Using RPBE in Quantum ESPRESSO, we search for the thickness of a hydrogen-capped film with (110) faces at which the band gap of C (diamond) equals 2.14 eV within 0.03 eV. The crystal structures had been relaxed with PBEsol before these calculations. You can only run the calculation at the following settings: 3.8, 5, 6.3 and 7.5 Å.

The first run, at 3.8 Å, gives 2.64 eV. Our first run sat at the end of the range of settings, and its value came out too high. Only settings on one side remain, so we try 6.3 Å next, which gives 2.15 eV. This is within the tolerance, so the search ends here.